Finding the pressure that gives H4C9N2O (C2/m) a wanted lattice parameter a

The aim is to find the pressure at which H4C9N2O (C2/m) has a lattice parameter a of 10.091 Å, to within 0.010 Å. Runs are made with rVV10 in the unnamed code. The calculations are limited to 0, 0.5, 1, 1.5 and 2 GPa, and no other settings are possible.

At 1.5 GPa the result is 10.147 Å.

The value so far is too high. Since pressure usually shortens the lattice parameters, the next setting should lie on the side that corrects this, so the next run uses 2 GPa. It gives 10.096 Å.

That is close enough to the target 10.091 Å, and the search ends after two runs.